**The biaxial strain in the (100) plane at which TiSi3O8 (Cmmm) reaches a given density**

This part of the data set asks at which biaxial strain in the (100) plane the density of TiSi3O8 (Cmmm) reaches 4.41 g/cm³, within 0.01 g/cm³. The answer comes from calculations with PET-OMAD-S in UPET. Calculations exist at -2.4, -1.6, -0.8 and 0 %. Settings in between were not run.

The first run, at −1.6 %, gives 4.36 g/cm³. So far the value is too low. It is known that stretching a crystal usually lowers its density. This points to −2.4 % as the next setting, and the run there gives 4.41 g/cm³. The result is within the tolerance, so the search stops here.